I am searching 11 crystals of three elements for a density of 6.42 g/cm³, within 0.20 g/cm³, calculating one candidate at a time with PBEsol in the unnamed code.

I list the known mean atomic mass of every candidate here:

```
candidate  structure  mean atomic mass (u)
Hf2TiN3        P-3m1                 74.48
Ga2InN3       Cmc2_1                 49.38
ScRh3B         Pm-3m                 72.90
Cd5Te3Se2      I-4m2                110.28
Ga2In3As5       Imm2                 85.85
AlGa2N3         Imm2                 34.74
NbMoAs4         P2/c                 81.42
HfW2N           Cmmm                140.04
LiAuGe      P6_3/mmc                 92.18
Ti3Al5Co4         Pm                 42.85
LaTiGe2         Cmcm                 83.01
```

Earlier results for crystals of three elements show that those with a higher mean atomic mass mostly have a higher density. I use this to choose the next candidate.

Starting with AlGa2N3, I get a density of 5.21 g/cm³. To bring the value up I chose Ti3Al5Co4, whose mean atomic mass of 42.85 u is higher. Its result is 5.39 g/cm³. The last two results point, along a straight line, to a mean atomic mass near 89.26 u. I ran LiAuGe, whose mean atomic mass is 92.18 u, and got 9.41 g/cm³. The linear estimate from the last two results is a mean atomic mass of about 55.49 u. The closest remaining candidate is Ga2InN3, at 49.38 u, which gives 6.52 g/cm³. Close enough to 6.42 g/cm³. This is the one.